The candidates are 12 crystals of space group I4/mmm. The goal is a density of 8.518 g/cm³, within 0.300 g/cm³. We calculate the density of one candidate after another, with r2SCAN in the unnamed plane-wave code. Known values of the mean atomic mass for all candidates:

| candidate | mean atomic mass (u) |
|---|---|
| YAl2GaN4 | 34 |
| LaPt2B2C | 94 |
| LiAu2As2 | 110 |
| Zr3In | 97 |
| Al3Ru4Mo | 73 |
| In4Ag3 | 112 |
| Pd3Mo | 104 |
| LaN2 | 56 |
| TaAl5Pt2 | 88 |
| Ta2Mo3 | 130 |
| Sr4Ti3O10 | 38 |
| Ta2NbW5 | 172 |

The rule for crystals of space group I4/mmm is simple. A higher mean atomic mass mostly comes with a higher density. So mean atomic mass guides the search. We begin with Zr3In and get 7.157 g/cm³. The result is below the target. We pick a crystal with a higher mean atomic mass. This is In4Ag3, at 112 u. It gives 8.452 g/cm³. So this is the crystal we wanted. It meets 8.518 g/cm³.